## Finding the biaxial strain in the (0001) plane at which SiO2 (P6_222) has a desired strain normal to the plane

This study addressed the biaxial strain in the (0001) plane required for a strain normal to the plane of 1.1 % in SiO2 (P6_222), within 0.1 %. The strain normal to the plane was calculated with PET-OMat-S using UPET 0.3.1. Only the settings -1, -0.5, +0.5 and +1 % were available for the calculations.

The first run, at +1 %, gave -1.2 %. The value obtained so far was too low. Since a crystal that is stretched in a plane usually gets thinner across it, the search moved to -0.5 %, which gave 0.6 %. A linear estimate from the last two runs placed the target near -0.92 %. The run at -1 %, the closest available setting, yielded 1.2 %. This met the target of 1.1 % within the tolerance, completing the search after three runs.